### Pressure as a handle on the mean nearest-neighbour distance of B2PN (P3m1)

We look for the pressure at which B2PN (P3m1) has a mean nearest-neighbour distance of 1.671 Å, within 0.001 Å, using r2SCAN+D3(BJ) in VASP. Keep in mind that runs can be done only at 0, 1.5, 3 and 6 GPa.

At 0 GPa, the first result is 1.683 Å.

Because pressure usually brings the atoms closer together, a value that is too high calls for 1.5 GPa next. This run gives 1.680 Å.

A linear estimate from the last two runs puts the target near 6.0 GPa. We run at 6 GPa, the closest setting available, and get 1.671 Å.

This meets the target of 1.671 Å within the tolerance, so no further runs are needed. In total the search took three runs.

The runs described above are listed here in the sequence in which they were done.

| pressure (GPa) | mean nearest-neighbour distance (Å) |
|---|---|
| 0 | 1.683 |
| 1.5 | 1.680 |
| 6 | 1.671 |